Which of 8 crystals that contain tin has a formation energy of -0.52 eV/atom, within 0.07 eV/atom? The formation energy is calculated with r2SCAN in the unnamed code, one candidate at a time.

We start from earlier calculations of the mean nearest-neighbour distance. The table gives it for every candidate.

\begin{tabular}{lrr}
\hline
candidate & structure & mean nearest-neighbour distance (Å) \\
\hline
ZnIn2SnO6 & P-6m2 & 2.04 \\
MgTiGeSnO6 & R3 & 1.98 \\
Zn3Sn2As2O2 & I4/mmm & 2.38 \\
Ni4CuSn2Sb & I4/mmm & 2.50 \\
CuSn3 & P4/mmm & 2.96 \\
ZnSnN2 & Pm & 2.02 \\
ZnSnAs2 & I-42d & 2.51 \\
CsSnP & P4/nmm & 2.73 \\
\hline
\end{tabular}

For crystals that contain tin, mean nearest-neighbour distance and formation energy mostly rise together in earlier results. A larger mean nearest-neighbour distance thus points to a higher formation energy. This rule is limited to crystals that contain tin.

1. First comes CuSn3. The calculated formation energy is 0.25 eV/atom.
2. The result is above the target, so we pick a crystal with a smaller mean nearest-neighbour distance. This is ZnSnAs2, with 2.51 Å. It yields -0.27 eV/atom.
3. A linear estimate from the last two results points to a mean nearest-neighbour distance of about 2.29 Å. The closest candidate left is Zn3Sn2As2O2, with 2.38 Å. Its result is -0.52 eV/atom.

Its result meets the target of -0.52 eV/atom. This crystal is the answer.